The question is at which share of C replaced by B the density of states near the Fermi level of ScTaC2 (Pmmn) reaches 0.231 states/eV per atom, within 0.006 states/eV per atom. We answer it with PBEsol calculations in SIESTA 5.4.2. The atoms sit where a prior r2SCAN relaxation put them. Only 0, 6.25, 12.5 and 25 % are possible settings for a run here.

The first calculation is at 6.25 %, and it gives 0.203 states/eV per atom.
That is too low. One run does not tell us which way to go, so we try 12.5 % next and get 0.232 states/eV per atom.
That is inside the tolerance. No further runs are needed.
For exactly 0.231 states/eV per atom, interpolation gives a setting of about 12.28 %.